The aim is to find, among 16 silicon-doped crystals, a crystal whose substitution energy is within 0.200 eV of 2.309 eV. Each candidate is calculated in turn with PET-OMat-S in UPET.

The change in volume per atom of each candidate, known from earlier calculations, is listed below.

```
candidate	crystal structure	defect	change in volume (%)
Li3BN2	P4_2/mnm	Si-doped, cell of 24 atoms	5.43
LiMg7	P-6m2	Si-doped, cell of 32 atoms	-1.50
Al2Pt	antifluorite	Si-doped, cell of 24 atoms	-0.83
ZnAl2	P-3m1	Si-doped, cell of 24 atoms	-0.66
AlP	wurtzite	Si-doped, cell of 36 atoms	1.05
Zr2CS	P6_3/mmc	Si-doped, cell of 32 atoms	3.01
Cd3As2	P4_2/nmc	Si-doped, cell of 40 atoms	-0.67
GaBP2	R3m	Si-doped, +1% biaxial strain in the (0001) plane, cell of 28 atoms	-0.56
HgS	zinc blende	Si-doped, cell of 54 atoms	-0.37
Ge3N4	P6_3/m	Si-doped, cell of 28 atoms	-1.49
AlInP2	P3m1	Si-doped, cell of 36 atoms	-0.52
GaIn2BiP2	P3m1	Si-doped, cell of 24 atoms	-3.57
Ga2SbP	P3m1	Si-doped, cell of 36 atoms	-0.03
AlCu	C2/m	Si-doped, cell of 30 atoms	-0.26
GaInN2	P-4m2	Si-doped, −2% biaxial strain in the (001) plane, cell of 32 atoms	-0.67
Hf2TiCN2	P3m1	Si-doped, cell of 24 atoms	4.51
```

Among silicon-doped crystals, a larger change in volume per atom has mostly gone with a higher substitution energy in earlier results. The choice is guided by this.

Si-doped GaIn2BiP2 comes first and gives 0.151 eV.

This is too low, so a crystal with a larger change in volume per atom follows: Si-doped AlCu (−0.26 %), which gives 0.679 eV.

The value falls short of the target, so Si-doped Zr2CS, with a larger change in volume per atom of 3.01 %, comes next and gives 2.176 eV.

This crystal matches the target of 2.309 eV within tolerance and is the one sought, found after three runs.